## Tuning the minimum optical phonon frequency of NbN (WC type) by biaxial strain in the (10-10) plane

To find the biaxial strain in the (10-10) plane at which NbN (WC type) had a minimum optical phonon frequency of 546.0 cm⁻¹, within 1.0 cm⁻¹, a series of PET-OMat-S calculations was run in UPET. Runs could be performed only at -2.4, -1.6, -0.8 and 0 %.

At -1.6 %, the first run gave 534.3 cm⁻¹. Too low a value had been obtained, and with only one run the direction was unclear. At -0.8 %, the second run gave 526.7 cm⁻¹. A linear estimate from the last two runs put the target at about -2.83 %, so the next run was made at the nearest available setting, -2.4 %. It gave 546.3 cm⁻¹. This was within the tolerance, and the search ended there.

All runs described above are listed below in the order in which they were carried out.

\begin{tabular}{lr}
\hline
strain (\%) & min. optical phonon at Γ (cm⁻¹) \\
\hline
-1.6 & 534.3 \\
-0.8 & 526.7 \\
-2.4 & 546.3 \\
\hline
\end{tabular}